For NbCu3Se4 (P-43m), which biaxial strain in the (001) plane gives a refractive index of 2.907 within 0.009? Calculations with PBEsol in VASP decide. Only the settings -4.5, -3, -1.5 and 0 % are available for calculation.

The first run is at 0 % and gives 2.798. Since the first run already sat at an end of the range and came out too low, every remaining candidate lies on one side of it. Next: −1.5 %. Result: 2.847.

Estimate (straight line, last two runs): −3.3 %. Available setting closest to it: −3 %, with 2.904. This is within the tolerance, and the search ends.